The task is to find, among 13 crystals of space group P3m1, a crystal whose minimum optical phonon frequency is 100.37 cm⁻¹ to within 7.00 cm⁻¹. Candidates are computed one by one with PBEsol in VASP 6.6.1.

From earlier calculations, the candidates have these values of volume per atom:

```json
[
  {"candidate": "Al3GaSb4", "volume per atom (Å³)": 29.139},
  {"candidate": "Al2InBN4", "volume per atom (Å³)": 10.530},
  {"candidate": "Mg6TeS5", "volume per atom (Å³)": 24.096},
  {"candidate": "MgSiN2", "volume per atom (Å³)": 10.867},
  {"candidate": "Al2GaBi3", "volume per atom (Å³)": 31.918},
  {"candidate": "AlInB2N4", "volume per atom (Å³)": 9.234},
  {"candidate": "MgZnNF", "volume per atom (Å³)": 13.560},
  {"candidate": "CaGeBH", "volume per atom (Å³)": 13.037},
  {"candidate": "ZnBeTe2", "volume per atom (Å³)": 24.980},
  {"candidate": "AlBSb2", "volume per atom (Å³)": 23.336},
  {"candidate": "CaZn3S4", "volume per atom (Å³)": 21.533},
  {"candidate": "Si5C", "volume per atom (Å³)": 16.559},
  {"candidate": "MgSiSb2", "volume per atom (Å³)": 30.386}
]
```

Earlier results for crystals of space group P3m1 show that those with a larger volume per atom mostly have a lower minimum optical phonon frequency. This guides the choice of the next candidate.

We calculate Al2GaBi3 first and obtain 27.93 cm⁻¹. The value is below the target, so we turn to a crystal with a smaller volume per atom. For AlBSb2, at 23.336 Å³, the result is 47.74 cm⁻¹. That is too low, so next we take a crystal with a smaller volume per atom: MgZnNF, whose volume per atom is 13.560 Å³. It gives 61.22 cm⁻¹. To bring the value up, we pick AlInB2N4, whose volume per atom of 9.234 Å³ is smaller. This yields 99.29 cm⁻¹. So this crystal is the answer, matching 100.37 cm⁻¹ closely enough.